At which biaxial strain in the (001) plane does the in-plane stress of Sr3NbRu2O9 (Cmmm) come to 2.56 GPa, within 0.50 GPa? We answer this with MACE-MPA-0 calculations in MACE 0.3.16. Runs are available at -2, -1, +1 and +2 % and at no other setting.

The search begins at -1 %, which gives -2.59 GPa. With the value too low, the study turns to the side that the physics favours, because more stretching needs more tensile stress. It runs +2 % and obtains 4.53 GPa. A straight line through the two latest points meets the target near +1.2 %. At +1 %, the closest available setting, we obtain 2.35 GPa. With this the search reaches 2.56 GPa within the tolerance and stops.